## The strain along [1-100] under uniaxial stress at which GaGe2BiTe5 (P3m1) attains a prescribed volume per atom

The strain along [1-100] under uniaxial stress is varied until the volume per atom of GaGe2BiTe5 (P3m1) lies within 0.020 Å³ of 29.333 Å³. The volume per atom is obtained with rev-vdW-DF2 in VASP. Only the settings 0, +1, +2 and +3 % are available for calculation.

The search starts at 0 %, which gives 29.192 Å³. The search has so far given a value that is too low. We used the fact that stretching a crystal usually gives it more volume to choose the next setting. That setting is +2 %. The result is 29.462 Å³. From a straight line through the last two results, the target lies at about +1.0 %. The next run is at +1 % and gives 29.324 Å³. This is within the tolerance. The search is complete.

The table below summarizes the runs described above in their original sequence.

```
strain (%)  volume per atom (Å³)
0                         29.192
2                         29.462
1                         29.324
```